At which share of S replaced by Te does the lattice parameter b of HfSn2SeS5 (single layer) reach 21.563 Å, within 0.100 Å? CHGNet 0.3.0 calculations in the chgnet package answer this. The entries for this crystal cover 0, 40, 60, 80 and 100 % and no other settings.

The first run, at 0 %, gives 19.427 Å. Because the first run, at the end of the range, gave too low a value, all remaining candidates lie on one side. The next is 40 %, with a result of 20.295 Å. A linear estimate through the last two points gives about 98 %, so the next run is at 100 %. It yields 21.813 Å. Runs at 40 % and 100 % bracket the target. A run at 80 % gives 21.558 Å. With this run the target of 21.563 Å is reached within the tolerance, after four runs in all.

Below is a list of all runs, in the order in which they were made.

```
share replaced (%)   b (Å)
0                   19.427
40                  20.295
100                 21.813
80                  21.558
```